Calculations with G0W0@PBE in ABINIT 10.8.3 are used to find which of 13 crystals that contain boron reaches a band gap of 5.56 eV, within 0.20 eV. We go through the candidates one by one. The atomic positions and cell shapes had already been relaxed with PBEsol. The present calculations start from those structures.

The mean atomic mass is already known for every candidate. It is listed below.

\begin{tabular}{lrr}
\hline
candidate & structure & mean atomic mass (u) \\
\hline
BSbO4 & I-4 & 32.76 \\
GaBPN & P3m1 & 31.38 \\
BAs & wurtzite & 42.87 \\
B2PN & P3m1 & 16.65 \\
AlBN2 & P3m1 & 16.45 \\
BN & wurtzite & 12.41 \\
GaBP2 & P3m1 & 35.62 \\
AlBN2 & P-4m2 & 16.45 \\
AlBAs2 & P-4m2 & 46.91 \\
BN & zinc blende & 12.41 \\
LiBF4 & P-43m & 15.62 \\
B3Sb2P & P3m1 & 51.15 \\
GaBAs2 & P-4m2 & 57.59 \\
\hline
\end{tabular}

For crystals that contain boron, earlier results suggest a pattern. Where the mean atomic mass is higher, the band gap is mostly smaller. We let this guide the search.

We start the search with GaBAs2 and obtain 0.89 eV. That is too low, so next we pick a crystal with a lower mean atomic mass: GaBP2, at 35.62 u. It gives 1.07 eV. The result falls short of the target. So we look for a lower mean atomic mass and take LiBF4, with 15.62 u. Its result is 13.11 eV. A straight line through the last two results puts the target at a mean atomic mass of about 28.16 u. Of the crystals left, GaBPN comes nearest, with 31.38 u. It gives 1.45 eV. We are below the target, so the next crystal should have a lower mean atomic mass. AlBN2 (P3m1) fits, with 16.45 u, and gives 5.52 eV. We are now within the tolerance, so this is the crystal the search was meant to find.